The aim is to find the strain along [0001] under uniaxial stress that brings the volume per atom of TiWCN (P3m1) to 9.90 Å³ within 0.01 Å³. We calculate this with PBEsol in VASP. We compute this quantity only at -3, -2, -1 and 0 %.

The first run, at 0 %, gives 10.05 Å³. Because stretching a crystal usually gives it more volume and the present value is too high, we choose -2 % as the next setting. It gives 9.90 Å³. This run satisfies the tolerance and completes the search.